Calculations with PBEsol in VASP are used to find the biaxial strain in the (0001) plane that brings the mean nearest-neighbour distance of In2Ni3Pd (P-6m2) to 2.525 Å, within 0.001 Å. Calculations can be done at -1.5, -1, -0.5 and 0 % and at no other setting.

The search begins at 0 %, with a result of 2.531 Å. It is known that stretching a crystal usually moves its atoms apart. With the current value too high, the search continues at −1 %, which yields 2.518 Å. The last two runs, joined by a straight line, point to about −0.46 %. At −0.5 %, the nearest setting available, the result is 2.525 Å. This is within the tolerance, and the search ends.